Aim: find which of 9 crystals of space group R3m has a band gap of 1.20 eV, within 0.10 eV. The band gap is calculated with PBE+D3(BJ) in the unnamed code, one candidate at a time.

The volume per atom of every candidate is known from earlier calculations:

| candidate | volume per atom (Å³) |
|---|---|
| TaS2 | 18.4 |
| InGaZnO4 | 11.9 |
| GaSe | 24.4 |
| BH12C3N | 8.0 |
| MoS2 | 17.2 |
| PH12C6SN3 | 8.9 |
| BaTiO3 | 13.0 |
| Bi7Sb | 34.4 |
| BN | 9.0 |

For crystals of space group R3m, earlier results link volume per atom and band gap. A larger volume per atom mostly comes with a smaller band gap. The choice below follows this.

TaS2 is calculated first. The band gap is 0.00 eV. The last result is too low, so the search moves to a smaller volume per atom. InGaZnO4 (11.9 Å³) gives 1.18 eV. The result is within the tolerance. This crystal is the answer. The search took two runs.